LDA calculations in FLEUR MaX-R8.1 are used to find at which pressure the band gap of MoTeSe (P6_3mc) equals 0.326 eV, within 0.020 eV. Structures used here come from an earlier relaxation with rev-vdW-DF2. Calculations can be carried out only at the following settings: 0, 2, 4 and 8 GPa.

The search starts at 0 GPa, which gives 0.634 eV. With the first run at the end of the available range and its result too high, all remaining candidates lie on one side. 2 GPa is tried next and gives 0.520 eV.

From a linear estimate through the last two runs, the target lies near 5.4 GPa. The run at 4 GPa, the closest available, gives 0.438 eV. The last two runs, joined by a straight line, put the target near 6.7 GPa. 8 GPa is the closest available setting and gives 0.321 eV. That result lies within the tolerance, so the search stops here after four runs.